Aim: among 8 crystals of three elements, find one with an effective electron mass of 1.07 mₑ (tolerance 0.03 mₑ). Each candidate is calculated in turn with optB88-vdW, using CP2K. These calculations use geometries relaxed earlier with PBEsol. Previously calculated band gap per candidate:

| candidate | structure | band gap (eV) |
|---|---|---|
| ZrSiC2 | P3m1 | 0.6 |
| ZrSi5C6 | P3m1 | 0.7 |
| Li4TiS4 | I-42m | 2.4 |
| HfSiC2 | P6_3mc | 1.1 |
| YIn2N3 | P-3m1 | 1.0 |
| LiAuCl2 | P4/mmm | 0.4 |
| LiInO2 | P4_12_12 | 1.8 |
| ZrHfO4 | Pc | 3.8 |

Within crystals of three elements, earlier results suggest that a larger band gap mostly means a larger effective electron mass. Candidates picked with that in mind.

First candidate: LiAuCl2, effective electron mass 0.28 mₑ. Going to a larger band gap because the value is too low: LiInO2, band gap 1.8 eV, result 0.34 mₑ. Too low, so next a crystal with a larger band gap: ZrHfO4 (band gap 3.8 eV), which gives 1.43 mₑ. Going to a smaller band gap because the value is too high: Li4TiS4, band gap 2.4 eV, result 1.08 mₑ. This is the crystal sought (target 1.07 mₑ). Search stopped after four runs.